## Target volume per atom of Mo3Sb2 (R-3m) and the pressure that yields it

Using VASP 6.6.1 with PBE, we locate the pressure at which Mo3Sb2 (R-3m) reaches a volume per atom of 18.56 Å³ to within 0.06 Å³. The available settings are limited to 0, 3, 6 and 9 GPa.

Our starting point is 3 GPa, with a result of 19.30 Å³.

We know that pressure lowers the volume per atom. As the present value is too high, the search continues with 9 GPa and obtains 18.56 Å³.

The result meets the target of 18.56 Å³ within the tolerance, so the search stops after two runs.